Search of crystals of space group Cm for a target volume per atom

This memo records a search among 13 crystals of space group Cm for a volume per atom of 19.117 Å³ within 0.700 Å³, calculating one candidate at a time with PBE in VASP.

Known mean atomic mass for all candidates:

```
candidate    mean atomic mass (u)
AlGa3As3N                   59.37
BaLaBi2Sb2                 156.29
InBN2                       38.41
GaIn5Sb4AsP                103.06
KZrTiBiO6                   48.32
ZnSn5O6                     62.91
CaZnCd2O4                   49.28
Al2Ga3Sb4P                  78.11
TaNb3AsP3                   78.44
Si8Ge3C3                    34.19
Si4GeSn4C3                  57.99
Al2GaInAsP3                 50.79
AlGa2InSb4                  96.04
```

Among crystals of space group Cm, mean atomic mass and volume per atom mostly rise together in earlier results: a higher mean atomic mass goes with a larger volume per atom. The search uses this. Candidate 1: Al2Ga3Sb4P. Result: 28.042 Å³. The last value is too high. Moving to a lower mean atomic mass, the next candidate is InBN2, with 38.41 u. It gives 10.387 Å³. By a linear estimate from the last two results, the target lies at a mean atomic mass near 58.04 u. Si4GeSn4C3, at 57.99 u, is the closest remaining candidate and gives 19.467 Å³. This crystal meets the target of 19.117 Å³ within tolerance. The search ends after three runs.